Task: find the share of S replaced by Te at which PbS (rock salt) has a Debye temperature of 183.79 K (tolerance 3.00 K). Method: PET-OMat-S, in UPET. Only the settings 0, 25, 50, 75 and 100 % are available for calculation.

Starting at 25 %: 193.28 K. Above the target, with no direction known from a single run. Run 2, at 50 %: 182.07 K. That meets the target of 183.79 K within the tolerance, so no further run is needed.